### Which biaxial strain in the (0001) plane gives MgZnO2 (R3m) the volume per atom I wanted

Here the goal is a volume per atom of 11.461 Å³ for MgZnO2 (R3m), to within 0.030 Å³, by adjusting the biaxial strain in the (0001) plane. I did the calculations with PBEsol+D3(BJ) in VASP. The only settings I can do runs at are -1.2, 0, +1.2 and +2.4 %.

My first run was at 0 %, which gives 11.620 Å³.
The current value is too high. I went to −1.2 % because stretching a crystal usually gives it more volume, and that run returned 11.452 Å³.
That is within the tolerance, so I stopped there.
Between the runs, an interpolation puts exactly 11.461 Å³ at about −1.14 %.